## Candidates among crystals of three elements for a wanted minimum direct gap

I looked for a minimum direct gap of 1.0 eV, within 0.1 eV, among 12 crystals of three elements. Each candidate was calculated in turn, using HSEsol in the unnamed code. The structures were relaxed with PBE before these calculations. These are the known mean atomic masses of the candidates:

| candidate | structure | mean atomic mass (u) |
|---|---|---|
| AlBiO3 | R32 | 56.79 |
| Na3CuCl4 | P-43m | 34.29 |
| Zr3Si3N8 | P-6 | 33.57 |
| GaIn3O6 | R3 | 51.02 |
| ScGa3O6 | Cm | 35.01 |
| FeSbO3 | R3c | 45.12 |
| LaAlO3 | cubic perovskite | 42.78 |
| HfPbO3 | cubic perovskite | 86.74 |
| Ba3Zr2S7 | I4/mmm | 68.24 |
| Ga2HgS4 | P-42m | 66.90 |
| Cs2SnI6 | Fm-3m | 127.33 |
| YTaO4 | P-4m2 | 55.64 |

For crystals of three elements, earlier results show a clear trend. A higher mean atomic mass usually means a smaller minimum direct gap. So I picked candidates with that in mind. The first run was for Zr3Si3N8. It gave a minimum direct gap of 3.2 eV. The result was above the target. So I went to a higher mean atomic mass and chose HfPbO3 (86.74 u). That gave 3.4 eV. HfPbO3 went the wrong way, despite the rule of thumb. Mean atomic mass clearly isn't the whole story. The search continued. Since the result is too high, I moved to a crystal with a higher mean atomic mass, namely Cs2SnI6 (127.33 u), which gives 0.9 eV. This one fits, so I stopped here.